Which of 12 crystals that contain selenium has a minimum direct gap of 0.47 eV, within 0.07 eV? I calculated the minimum direct gap for one candidate at a time, using PBE+D3(BJ) in SIESTA.

Previous calculations provide the volume per atom for all candidates, as follows:

| candidate | structure | volume per atom (Å³) |
|---|---|---|
| CdSe | P3_221 | 23.493 |
| Al2SeS | R3m | 23.128 |
| ZnHgSeS | P3m1 | 24.882 |
| Al4Se3S | P3m1 | 24.081 |
| Al4Te2SeS | P3m1 | 26.669 |
| SnSeS | Cm | 24.635 |
| Na2Sb2TeSe3 | Pm | 26.766 |
| Zn7Se6S | Imm2 | 22.688 |
| SnSe2 | CdI2 type | 26.284 |
| Mg2HgTe2Se | P3m1 | 31.661 |
| In2SeS | R3m | 28.058 |
| MgHgTeSe | Pmm2 | 30.958 |

The choice of candidates rests on earlier results for crystals that contain selenium: those with a larger volume per atom mostly have a smaller minimum direct gap.

For SnSeS, the first candidate, the result is 0.69 eV. Too high. I moved to a larger volume per atom with ZnHgSeS (24.882 Å³), which gives 0.43 eV. ZnHgSeS gives 0.43 eV, which meets the target. The search took two runs.